Screening crystals that contain potassium for a target maximum zone-centre phonon frequency without LO shift

One candidate at a time, PBEsol calculations in the unnamed code give the maximum zone-centre phonon frequency without LO shift of 10 crystals that contain potassium, until one reaches 363 cm⁻¹ within 30 cm⁻¹.

The bulk modulus of each candidate is known from earlier calculations:

| candidate | structure | bulk modulus (GPa) |
|---|---|---|
| Cs3K2AgSb2 | R-3m | 15.4 |
| KBaTa2O6 | Fm-3m | 200.7 |
| RbKAs2F12 | P-1 | 11.8 |
| KAgTe | P4/nmm | 26.0 |
| KSrNb2O6 | P4/mmm | 191.2 |
| KSbO2 | R-3m | 78.7 |
| KLaRu2O6 | Amm2 | 170.0 |
| K2ZrRuO6 | Fm-3m | 170.4 |
| K4Br3Cl | Im-3m | 19.2 |
| K2Na3Br5 | I4/mmm | 17.9 |

Earlier results for crystals that contain potassium show that those with a higher bulk modulus mostly have a higher maximum zone-centre phonon frequency without LO shift, which guides the choice. The maximum zone-centre phonon frequency without LO shift of K2ZrRuO6, the first candidate, comes out as 829 cm⁻¹. Since the value exceeds the target, KAgTe follows, with a lower bulk modulus (26.0 GPa) and a result of 134 cm⁻¹. A straight line through the last two points meets the target at a bulk modulus of about 73.6 GPa, so KSbO2 (78.7 GPa) is next. It gives 383 cm⁻¹. The result is within tolerance, and the search ends with this crystal after three runs.